We have 9 crystals of the Cu3Au type that contain nickel and want the one with a Debye temperature of 483.43 K, allowing 4.00 K. The Debye temperature is calculated with PBE in VASP for one candidate at a time. Earlier calculations give the mean nearest-neighbour distance of each candidate, listed in the table below.

```
candidate  mean nearest-neighbour distance (Å)
NiRh3                                    2.669
Ni3Sn                                    2.641
NiMo3                                    2.739
GaNi3                                    2.535
Ni3Ge                                    2.531
Ni3Pd                                    2.577
NiCu3                                    2.545
Ni3Ir                                    2.556
Ni3Si                                    2.479
```

Among crystals of the Cu3Au type that contain nickel, earlier results show the Debye temperature mostly falling as the mean nearest-neighbour distance rises: a larger mean nearest-neighbour distance usually means a lower Debye temperature. This guides the search.

Starting with Ni3Sn, we get a Debye temperature of 406.22 K.

We need a higher result, which points to a smaller mean nearest-neighbour distance. Ni3Ge, with 2.531 Å, gives 455.78 K.

Too low. Next is Ni3Si, whose mean nearest-neighbour distance is smaller, at 2.479 Å. Its result is 550.02 K.

The search ends here without a hit. The rule that guided it, combined with what we computed, points to a mean nearest-neighbour distance somewhere from 2.479 Å to 2.531 Å. There is no untried candidate in that interval, so we stop. For the record, the closest result was the one for Ni3Ge, at 455.78 K.